**Setting the lattice parameter a of SiS2 (I-42d) by means of pressure**

The target is a lattice parameter a of 5.03 Å for SiS2 (I-42d), with a tolerance of 0.03 Å. The setting varied is the pressure. Each run uses PET-MAD-S 1.6 in UPET. Calculations are available only at 0, 1.5, 3 and 6 GPa.

The first run is at 0 GPa. It gives 5.55 Å. A result that is too high calls for a change of setting. The change is chosen because pressure usually shortens the lattice parameters. 3 GPa is taken next. It yields 5.29 Å.

The straight line through the last two points gives 6.0 GPa. The nearest possible setting is 6 GPa. There the value is 5.05 Å. The target of 5.03 Å is reached within the tolerance. The search ends after three runs.

The table below lists all runs described above, in the order in which they were made.

```json
[
  {"pressure (GPa)": 0, "a (Å)": 5.55},
  {"pressure (GPa)": 3, "a (Å)": 5.29},
  {"pressure (GPa)": 6, "a (Å)": 5.05}
]
```